We want to find the strain along [100] under uniaxial stress at which the transverse strain of SiGe (Ama2) reaches 0.327 %, within 0.030 %. To answer this, we run PBEsol calculations in GPAW 26.7.0. Calculations can be run only at the settings -1.6, -0.8, +0.8 and +1.6 %.

At −0.8 %, the first calculation yields 0.168 %. We know that a crystal that is stretched in one direction usually shrinks across it. With the current value too low, this points to −1.6 % as the next setting, and the run there gives 0.334 %. This value is close enough to the target, so the search is finished.